## Looking among crystals of space group C2/m for one with the wanted band gap

The question here is which of 11 crystals of space group C2/m has a band gap of 5.46 eV, within 0.20 eV. The band gap is calculated with TASK in GPAW, one candidate at a time. These values were computed on structures that had already been relaxed with r2SCAN.

The mean atomic mass of each candidate is already known and is listed below.

```
candidate,mean atomic mass (u)
Ge3Te2Se,92.0
CaMgSe2,55.6
Si3SnO8,27.6
Ge3SnTe4,105.9
Ge3SnO8,38.7
Si3Ge2,45.9
Ti4Pb2O9F2,46.3
YAlN2,36.0
YInN2,57.9
HfTiSn2S8,60.0
Sc2Si2O7,23.5
```

Earlier results for crystals of space group C2/m show that those with a higher mean atomic mass mostly have a smaller band gap, so I used that to guide the choice. The first candidate was YInN2, with a band gap of 2.14 eV. The value is too low, so the next choice was Sc2Si2O7, whose mean atomic mass is lower at 23.5 u. It came out at 5.72 eV. A linear estimate from the last two results points to a mean atomic mass of about 26.0 u. I took Si3SnO8, the nearest of those left with 27.6 u, and got 5.34 eV. That matches the target of 5.46 eV within the tolerance, so this is the crystal I was looking for. It took three runs to find it.